Target effective hole mass for GaTe (single layer): search over the biaxial strain in its plane

Sought is the biaxial strain in its plane at which GaTe (single layer) has an effective hole mass of 1.78 mₑ (within 0.05 mₑ). Calculations with r2SCAN in VASP 6.6.1 are used for this. The runs are restricted to -1, 0, +1 and +2 %.

A first run at 0 % gives 1.90 mₑ. The result is too high, and the direction cannot be told from a single run. At +2 %, 1.46 mₑ is then found. About +0.5 % is obtained as a linear estimate from the last two runs. +1 % is the nearest setting available, and 1.65 mₑ is found there. The search ends without a setting inside the tolerance. Of the two neighbouring settings 0 % and +1 %, whose results enclose the target of 1.78 mₑ, the closer one is 0 %, at 1.90 mₑ. Linear interpolation between them places 1.78 mₑ at about +0.5 %.